## Screening crystals that contain hafnium for a target band gap

Which of 10 crystals that contain hafnium reaches a band gap of 4.50 eV, within 0.20 eV? We compute candidates one by one using MS2 in VASP 6.6.1. The structures come from an earlier relaxation with r2SCAN, a different method from the one used here.

The mean atomic mass is already known for every candidate:

```
candidate   structure  mean atomic mass (u)
ZrHfSn2O8          Pm                 52.93
ZrHf2NiSi4         Pm                 77.40
ZrHfSn2S8        C222                 63.63
HfW2N            Cmmm                140.04
ZrHfGe2O8          Pm                 45.25
Hf2SiGeO8         I-4                 48.81
HfSnSe4          Imma                102.18
HfTi5Si4         P4/m                 53.02
ZrHfSi2O8          Pm                 37.82
HfW3N4           C2/m                 98.25
```

Within crystals that contain hafnium, earlier results show that a higher mean atomic mass mostly means a smaller band gap. The search relies on this rule for these crystals only. We start with ZrHfGe2O8 and get 4.15 eV. The result lies below the target. Next is ZrHfSi2O8, whose mean atomic mass is lower (37.82 u), and it yields 4.61 eV. This crystal is the one the search looks for, so it stops here.